The pressure at which Cd3TeC (Pmmm) attains a given lattice parameter a

To determine the pressure at which Cd3TeC (Pmmm) attains a lattice parameter a of 3.75 Å, within 0.01 Å, a series of PBE calculations was carried out in GPAW. Calculations are available only at 0, 1, 2 and 4 GPa, so the search is confined to these settings.

The first calculation, at 0 GPa, gives 3.83 Å.

It is known that pressure usually shortens the lattice parameters. As the result so far was too high, the search continued with 2 GPa, yielding 3.75 Å.

This lies within the tolerance, and the search ended there.